**Matching a wanted maximum zone-centre phonon frequency without LO shift within crystals that contain tin**

Here the goal is a maximum zone-centre phonon frequency without LO shift of 745.8 cm⁻¹, to within 20.0 cm⁻¹, among 10 crystals that contain tin. I did the calculations one by one with SevenNet-l3i5 in SevenNet 0.13.0.

Earlier calculations give the mean nearest-neighbour distance of each candidate, listed in the table below.

<table>
<tr><th>candidate</th><th>mean nearest-neighbour distance (Å)</th></tr>
<tr><td>Sc2Sn2O7 (Fd-3m)</td><td>2.101</td></tr>
<tr><td>CsYSn2O6 (I-42m)</td><td>2.220</td></tr>
<tr><td>Hf2Sn3O10 (R-3m)</td><td>2.187</td></tr>
<tr><td>IrSnO4 (Cmmm)</td><td>2.023</td></tr>
<tr><td>Pd2Pt2GeSn (Pmmm)</td><td>2.586</td></tr>
<tr><td>CdSn4S5 (I4/mmm)</td><td>2.693</td></tr>
<tr><td>SiGe2SnO8 (P2)</td><td>1.861</td></tr>
<tr><td>TiSn3Se4S4 (C2/m)</td><td>2.574</td></tr>
<tr><td>AuSn (NiAs type)</td><td>2.904</td></tr>
<tr><td>AlCu6Sn (Pmm2)</td><td>2.596</td></tr>
</table>

For crystals that contain tin, earlier results show that those with a larger mean nearest-neighbour distance mostly have a lower maximum zone-centre phonon frequency without LO shift, so I used that to guide the choice.

The first run, on Pd2Pt2GeSn, gives 210.5 cm⁻¹. That is too low. The next candidate has a smaller mean nearest-neighbour distance. It is SiGe2SnO8, at 1.861 Å, and it gives 772.7 cm⁻¹. With the value too high, the next candidate is IrSnO4, with a larger mean nearest-neighbour distance (2.023 Å). It yields 740.1 cm⁻¹. So this is the crystal I was looking for.